Which of 11 crystals that contain tellurium has a density of 5.5 g/cm³, within 0.1 g/cm³? Calculations with rev-vdW-DF2 in VASP are run for one candidate at a time.

For each candidate the mean atomic mass is known in advance, as listed below.

| candidate | mean atomic mass (u) |
|---|---|
| Ti4TeSe4S3 (P3m1) | 61 |
| MnSbTe3 (C2/m) | 112 |
| GeTe (P3m1) | 100 |
| Mo2TeSe (P3m1) | 100 |
| Mg3HgTe4 (R3m) | 98 |
| MnBi2Te4 (R-3m) | 140 |
| TiMoTeSe2S (Pm) | 77 |
| Nb2TeS3 (P3m1) | 68 |
| V2W2Te7Se (Pm) | 120 |
| TiSnTe2Se2 (Pm) | 97 |
| AlSb2AsTe5 (P3m1) | 109 |

In crystals that contain tellurium, the density has mostly increased with the mean atomic mass in earlier results. The search relies on this tendency when choosing candidates.

Mg3HgTe4 is calculated first. The result is 4.7 g/cm³.

Since the result is too low, a candidate with a higher mean atomic mass is chosen. MnSbTe3 has a mean atomic mass of 112 u and gives 6.4 g/cm³.

A linear estimate based on the two most recent results suggests a mean atomic mass of about 105 u. The nearest remaining crystal is AlSb2AsTe5, whose mean atomic mass is 109 u. It gives 6.1 g/cm³.

Too high a value calls for a lower mean atomic mass. The candidate GeTe, with 100 u, is calculated next and gives 5.5 g/cm³.

With this result the sought crystal is found. The search is complete.